The question was at which strain along [100] under uniaxial stress the volume per atom of GeSe2 (I-42d) came to 26.254 Å³, within 0.020 Å³. This was answered by PBEsol calculations in GPAW. Runs were possible only at -2.4, -1.6, -0.8 and 0 %.

The series began at 0 %, with a result of 26.665 Å³.
The value so far was too high. Since stretching a crystal usually gives it more volume, the next run used -0.8 %, on the side this pointed to, and gave 26.528 Å³.
A linear estimate placed the target at about -2.40 %. The run was made at -2.4 % instead, as the nearest possible setting, and gave 26.241 Å³.
The search ended here, since the result was inside the tolerance. Total: three runs.

The full list of runs, in order of execution, is given below.

```
strain (%),volume per atom (Å³)
0,26.665
-0.8,26.528
-2.4,26.241
```